For Ge3N4 (P31c), we look for the biaxial strain in the (0001) plane at which the minimum direct gap equals 1.92 eV to within 0.08 eV. Each run uses PBE in VASP 6.6.1. All crystals entered the calculations in structures previously relaxed with LDA. Only the settings 0, +1.5, +3 and +4.5 % can be computed, and the search is restricted to them.

Starting from 0 %, the calculation returns 2.42 eV.

Run one was made at the edge of the available settings. Its value was too high, which leaves settings on one side only. Setting +3 % comes next and gives 1.66 eV.

A linear estimate from the last two runs puts the target near +2.0 %. We run at +1.5 %, the closest available setting, and obtain 2.07 eV.

No setting meets the tolerance. The target of 1.92 eV lies between the results for +1.5 % and +3 %, which are neighbouring settings, but neither is close enough. The nearer one is +1.5 %, with 2.07 eV. A straight line between the two results reaches the target at about +2.0 %.